Which of 10 crystals of space group P-3m1 that contain tellurium has a mean nearest-neighbour distance of 2.7879 Å, within 0.0200 Å? Candidates are calculated one at a time, using PBEsol in VASP 6.6.1.

The table below gives the known mean atomic mass of each candidate.

| candidate | mean atomic mass (u) |
|---|---|
| LiTiTe2 | 78 |
| Nb4BTe2C | 81 |
| SrAg2Te2 | 112 |
| Sr2TiVTe6 | 104 |
| MnFeTe2 | 91 |
| Ho2TeO2 | 98 |
| Mn2ZnTe3 | 93 |
| Ba2GeTe3 | 122 |
| Sr2TiCrTe6 | 104 |
| LiCrTe2 | 79 |

Earlier results for crystals of space group P-3m1 that contain tellurium show a trend. Those with a higher mean atomic mass mostly have a larger mean nearest-neighbour distance. This guides the choice. SrAg2Te2 is calculated first. It gives 2.9146 Å. Too high. Sr2TiVTe6, with a lower mean atomic mass of 104 u, comes next. It yields 2.8848 Å. The linear estimate calls for a mean atomic mass near 78 u. The closest remaining candidate is LiTiTe2, with 78 u. The result is 2.8011 Å. The result matches 2.7879 Å. This crystal is the answer.